Calculations with r2SCAN in VASP were run one candidate at a time to find which of 15 crystals that contain tin gives a minimum direct gap of 3.80 eV within 0.20 eV.

The mean nearest-neighbour distance of each candidate was already known from earlier calculations and is listed below.

| candidate | structure | mean nearest-neighbour distance (Å) |
|---|---|---|
| Mg4ZrSnO8 | P2/m | 2.030 |
| ZrFe2Sn | Heusler | 2.684 |
| Si3SnO8 | C2 | 1.644 |
| Si3Ge2Sn | Imm2 | 2.435 |
| BaTi2SnO6 | P4/mmm | 2.130 |
| Be2GeSnSb4 | I-4 | 2.527 |
| Si5Sn3 | P-43m | 2.474 |
| Sr2ZrSnO6 | Fm-3m | 2.215 |
| Ge2SnN4 | P2_1/m | 1.864 |
| WSnO4 | P2_13 | 1.851 |
| BaSn2PbO6 | Pmm2 | 2.184 |
| Ge3Sn3N8 | R-3m | 1.977 |
| HfSnO4 | P2_1/c | 2.064 |
| Mg4TiSnO8 | F-43m | 1.946 |
| ZnSnPbSe4 | I-4 | 2.566 |

Among crystals that contain tin, earlier data showed mean nearest-neighbour distance and minimum direct gap mostly moving in opposite directions: a larger mean nearest-neighbour distance usually meant a smaller minimum direct gap. Candidates were picked accordingly.

The search started with HfSnO4, which gave 3.33 eV. Since the value fell short of the target, Ge3Sn3N8 was chosen for its smaller mean nearest-neighbour distance of 1.977 Å. The result was 0.91 eV. Ge3Sn3N8 did not follow the rule of thumb: its result moved away from the target. The mean nearest-neighbour distance alone was therefore not decisive, and further candidates were calculated. With the result too low, the search moved to a smaller mean nearest-neighbour distance: Si3SnO8 (1.644 Å), which gave 4.25 eV. Too high. The next candidate, WSnO4, had a larger mean nearest-neighbour distance (1.851 Å) and gave 3.87 eV. This crystal satisfied the criterion, and the search was closed.